**Adjustment of pressure to reach a chosen Fermi velocity for SiGe2C (P3m1)**

The aim is to find the pressure that brings the Fermi velocity of SiGe2C (P3m1) to 6.088 ×10⁵ m/s within 0.007 ×10⁵ m/s, using rev-vdW-DF2 calculations performed in VASP 6.6.1. The available runs are restricted to the settings 0, 0.5, 1 and 1.5 GPa.

A first calculation at 1 GPa gives 6.186 ×10⁵ m/s. As the value is too high and its dependence on the setting is not yet known, the next run is placed at 1.5 GPa. It gives 6.228 ×10⁵ m/s. Drawing a straight line through the two most recent results gives about -0.17 GPa for the target. The run at 0 GPa, the nearest available setting, gives 6.087 ×10⁵ m/s. With this result the target of 6.088 ×10⁵ m/s is met within the tolerance, and the search ends.